The question was at which biaxial strain in the (001) plane the Drude plasma energy of Ag (fcc) reached 9.331 eV, within 0.006 eV. I answered it with calculations using WC in SIESTA. The calculations could only be run at -3, -2, -1 and 0 %.

I started at 0 %, which gave 9.267 eV.
The result from the first run, made at an end setting, was too low. Because no setting existed past that end, the search could only continue in one direction, and -1 % gave 9.288 eV.
The last two runs, joined by a straight line, pointed to about -3.0 %. The closest setting I could use was -3 %, and it gave 9.348 eV.
A straight line through the last two runs reached the target at about -2.4 %. The nearest available setting was -2 %, which gave 9.318 eV.
I stopped once it was clear that no setting would work. -3 % and -2 % are neighbours, and their results enclosed 9.331 eV, but neither came within the tolerance. A straight line through the two results crosses the target at about -2.4 %. The closest actual result was 9.318 eV, for -2 %.